Here we search for the strain along [100] under uniaxial stress that gives Mo4Se7S (Pm) a band gap of 0.72 eV, to within 0.01 eV. The calculations are done with LDA, using VASP. The crystal structures used here were relaxed beforehand with a different method, r2SCAN+D3(BJ). To answer this, we work with a short list of settings: -2, -1, 0, +1 and +2 %. No other settings can be used for the runs.

As a starting point we choose 0 %, and the calculation gives 0.77 eV. This is too high. From one run alone we cannot tell which way to move, so a second run is made at +2 %. It gives 0.72 eV. We have reached 0.72 eV within the tolerance, and the search ends here.